## Search over pressure for a target lattice parameter c of AlB2PN2 (P-6m2)

It is to be determined at which pressure the lattice parameter c of AlB2PN2 (P-6m2) is 19.3079 Å, with a tolerance of 0.0700 Å. LDA calculations in CP2K 2026.2 are used for this. Calculations can be carried out only at the following settings: 0, 1, 2 and 3 GPa.

A first run was made at 2 GPa, giving 18.9129 Å. The result so far is too low. Given that pressure usually shortens the lattice parameters, the appropriate next setting is 1 GPa, and the value obtained with it is 19.3553 Å. This agrees with the target of 19.3079 Å within the tolerance. The search is therefore completed, after two runs.